Choice of biaxial strain in the (111) plane for a target mean nearest-neighbour distance in InTe (rock salt)

For InTe (rock salt), the mean nearest-neighbour distance is to be brought to 3.0992 Å, within 0.0020 Å, by choice of biaxial strain in the (111) plane. Each run is a calculation with r2SCAN in the unnamed plane-wave code. Only the following settings are available for calculation: -3, -2, -1 and 0 %.

The search begins at 0 %, where the value is 3.1149 Å. With the value too high, the next setting is chosen on the side indicated by physics: stretching a crystal usually moves its atoms apart. This gives -2 %, with the result 3.0956 Å. The target is enclosed by the runs at -2 % and 0 %. At -1 %, between them, the value is 3.1052 Å. The search ends without a match. The neighbouring settings -2 % and -1 % give results on either side of 3.0992 Å, and both lie outside the tolerance. The nearer of the two is -2 % (3.0956 Å). Linear interpolation places the target at about -1.6 %.